This search looked for a crystal among 10 crystals that contain oxygen whose mean nearest-neighbour distance was 1.9552 Å to within 0.0100 Å. Each candidate was calculated separately with SCAN in VASP. For each candidate, the mean atomic mass was known beforehand:

| candidate | structure | mean atomic mass (u) |
|---|---|---|
| PtO | P4_2/mmc | 105.5 |
| Ag2PbO2 | C2/c | 91.0 |
| BaCaZr2O6 | P4/mmm | 45.6 |
| ScGaO3 | R3m | 32.5 |
| MgZrTiO5 | Amm2 | 30.4 |
| SrTiO3 | I4/mcm | 36.7 |
| MgIn2O4 | spinel | 45.4 |
| Hf3TiO8 | P2/m | 59.3 |
| Mg4SiGeO8 | F-43m | 23.3 |
| Al2O3 | R-3c | 20.4 |

For crystals that contain oxygen, earlier results indicated that mean nearest-neighbour distance mostly rose with mean atomic mass, with a higher mean atomic mass giving a larger mean nearest-neighbour distance. Candidates were chosen accordingly.

1. The first candidate was PtO, with a mean nearest-neighbour distance of 2.0392 Å.
2. The value was too high. The search moved to a lower mean atomic mass with Ag2PbO2 (91.0 u), which gave 2.1171 Å.
3. With Ag2PbO2, the value went the wrong way despite the rule of thumb, so mean atomic mass was not the only factor. The search was continued. To bring the value down toward the target, BaCaZr2O6 was taken next for its lower mean atomic mass of 45.6 u. The result was 2.2343 Å.
4. The result for BaCaZr2O6 moved away from the target, against the rule of thumb, so mean atomic mass was not all that counted. The search continued. Since the last result exceeded the target, Al2O3 was tried next, as its mean atomic mass of 20.4 u was lower. It gave 1.8524 Å.
5. A straight line through the last two results put the target at a mean atomic mass of about 27.2 u. Of the remaining candidates, MgZrTiO5 came nearest, with 30.4 u, and it gave 1.9599 Å.

With a result within the tolerance around the target of 1.9552 Å, this crystal was taken as the match after five runs.